At which share of Zn replaced by Mg does the Young's modulus of ZnO (zinc blende) reach 89 GPa, within 1 GPa? We answer this with rigid-ion Morse calculations in LAMMPS. Runs can be performed at 0, 25, 50, 75 and 100 %, but not at any intermediate setting.

Our first run is at 25 % and gives 99 GPa. That is above the target. A second run, at 75 %, gives 88 GPa and shows the direction. This lies within the tolerance, which completes the search. Between the calculated points, a value of exactly 89 GPa corresponds to about 70.5 %.